This entry searches 13 crystals of space group I4/mcm for a density of 3.0 g/cm³. A deviation of 0.3 g/cm³ is accepted. Each candidate is calculated in turn with PBE in VASP. The table gives the known mean atomic mass for every candidate.

\begin{tabular}{lr}
\hline
candidate & mean atomic mass (u) \\
\hline
Sr & 88 \\
TiC3 & 21 \\
LiTiH3 & 12 \\
Ga2O & 52 \\
Ca2Se & 53 \\
Na2Y & 45 \\
CsScCl3 & 57 \\
Mo3H & 72 \\
GeSn2 & 103 \\
AlC2 & 17 \\
LuHfO2 & 96 \\
NaSb2 & 89 \\
Ni2Ge & 63 \\
\hline
\end{tabular}

For crystals of space group I4/mcm, the mean atomic mass and the density tend to rise together. A higher mean atomic mass usually means a higher density. The search uses this pattern.

Candidate one is Ni2Ge. The calculated value is 8.3 g/cm³.

The value is too high. The search moves to a lower mean atomic mass. For AlC2, with 17 u, the result is 2.9 g/cm³.

The target of 3.0 g/cm³ is met by AlC2, with 2.9 g/cm³. The search used two runs.